**Which of the crystals that contain arsenic has the wanted band gap**

We search 12 crystals that contain arsenic for one with a band gap of 2.06 eV, within 0.07 eV. Each candidate is calculated separately with r2SCAN in GPAW 26.7.0. All crystal structures had been relaxed with PBEsol before these calculations.

Each candidate's mean atomic mass is given here:

```
candidate    structure  mean atomic mass (u)
Al5As4P           Imm2                  46.6
Al4As3P             Cm                  45.5
AlIn2SbAs2        P3m1                  88.0
AlInAsP           Pmm2                  61.9
AlGa5As2P4          Cm                  54.1
BaNi2BiAs         I4mm                 107.7
La2AlAs3         P-6m2                  88.3
Sc2ZrAs2SeS       Pmmm                  63.1
Ga4SbAs3          Amm2                  78.2
Ga4As3N          P-43m                  64.7
AlIn3Sb3As         R3m                 101.5
Al2InAs3         I-4m2                  65.6
```

We use a trend from earlier results for crystals that contain arsenic: where the mean atomic mass is higher, the band gap is mostly smaller.

The first candidate is Sc2ZrAs2SeS. Its band gap comes out as 0.00 eV. Too low. Next is Al4As3P, whose mean atomic mass is lower, at 45.5 u. The result is 2.09 eV. That is the crystal we were after. The search ends.